# The mean nearest-neighbour distance of FeCoNi2B4 (Pm) as a function of strain along [100] under uniaxial stress

At what strain along [100] under uniaxial stress is the mean nearest-neighbour distance of FeCoNi2B4 (Pm) equal to 1.918 Å, within 0.002 Å? We settle this with r2SCAN calculations in VASP. Keep in mind that the runs are limited to -3, -1.5, 0, +1.5 and +3 %.

Starting at 0 %, we obtain 1.943 Å. So far the result is too high. We know that stretching a crystal usually moves its atoms apart. That points us to -3 %, and this run gives 1.919 Å. This lands close enough to 1.918 Å, and we stop.